# Searching crystals of space group P3m1 that contain nitrogen for a chosen density of states near the Fermi level

Here we look for a crystal with a density of states near the Fermi level of 0.490 states/eV per atom, within 0.010 states/eV per atom, among 12 crystals of space group P3m1 that contain nitrogen. One candidate at a time is calculated with WC using SIESTA 5.4.2. The structures used here were relaxed beforehand with a different method, PBEsol.

We already know the mean atomic mass of all candidates. It is listed below.

```
candidate  mean atomic mass (u)
Ti2MoCN2                   38.6
ZrHfTiN3                   59.9
NbVN2                      43.0
ZrTaCN                     74.5
Ti2VCN2                    31.1
HfTaCN                     96.4
ZrTiVN3                    38.7
CdGeN2                     53.3
AlGa2AsN2                  44.9
HfTi2CN2                   52.4
Ti3AlN4                    28.3
AlWCN                      59.2
```

For crystals of space group P3m1 that contain nitrogen, earlier results show a common pattern: when the mean atomic mass is higher, the density of states near the Fermi level is mostly lower. Let's use that to pick candidates.

As a first try, ZrHfTiN3 gives 0.329 states/eV per atom. Because the result is too low, we choose ZrTiVN3, whose mean atomic mass of 38.7 u is lower. Its result is 0.491 states/eV per atom. Here we have found the crystal we wanted, after two runs.